The question here is at which pressure the density of TiWO4 (Cmmm) reaches 7.848 g/cm³, within 0.010 g/cm³. We answer it with PET-OMAD-S calculations in UPET 0.3.1. The calculations are restricted to the following settings: 0, 2.5, 5 and 7.5 GPa.

The initial setting is 0 GPa, and it gives 7.625 g/cm³. With the value too low, the choice of the next setting follows from the fact that pressure raises the density. Accordingly, 5 GPa is tried next, and it yields 7.777 g/cm³.

A straight line through the last two runs reaches the target at about 7.3 GPa. The nearest available setting is 7.5 GPa, which gives 7.849 g/cm³. This lies within the tolerance, which completes the search.